Calculations with MACE-MPA-0+D3(BJ) in MACE 0.3.16 are used to determine the biaxial strain in the (100) plane at which SrCu2O2 (I4_1/amd) has a volume per atom of 14.668 Å³, within 0.040 Å³. Calculations are available only at -1.5, 0, +1.5 and +3 %, so the question can be answered only for these settings.

Starting at 0 %, the calculation returns 14.438 Å³. It is known that stretching a crystal usually gives it more volume. With the current value too low, the search therefore continues at +1.5 %, where the result is 14.671 Å³. Since the target of 14.668 Å³ is met within the tolerance, the search stops here.